## Finding the strain along [010] under uniaxial stress at which Al2Ga3InP6 (Pm) reaches a target volume per atom

The goal is a volume per atom of 22.69 Å³ for Al2Ga3InP6 (Pm), within 0.01 Å³, by adjusting the strain along [010] under uniaxial stress. The runs below were done with GFN1-xTB in tblite. Of all the settings one might want, only 0, +0.5, +1 and +1.5 % can actually be computed.

A first run at 0 % comes out at 22.54 Å³. So far the result is too low, and because stretching a crystal usually gives it more volume, the search moves to +1 %. That run gives 22.64 Å³.

A linear estimate based on the last two runs suggests +1.50 %. The closest setting is +1.5 %, and the calculation there gives 22.69 Å³. This result is close enough to 22.69 Å³, and the search ends after three runs.